## Biaxial strain in the (001) plane needed for a given mean nearest-neighbour distance of W2Mo2TeSe7 (Pm)

The question is at which biaxial strain in the (001) plane the mean nearest-neighbour distance of W2Mo2TeSe7 (Pm) reaches 2.566 Å, within 0.001 Å. Calculations with GFN1-xTB in tblite 0.8.0 answer it. Runs are available only at -2, -1, 0, +1 and +2 %.

The search starts at 0 %. The result is 2.560 Å. The last result was too low. The next setting was chosen on the side indicated by a known effect. That effect is that stretching a crystal usually moves its atoms apart. With +2 %, the value is 2.573 Å. The last two runs, joined by a straight line, point to about +0.9 %. The next run is at +1 %, the nearest setting. It gives 2.566 Å. The target of 2.566 Å is reached within the tolerance. The search ends here after three runs.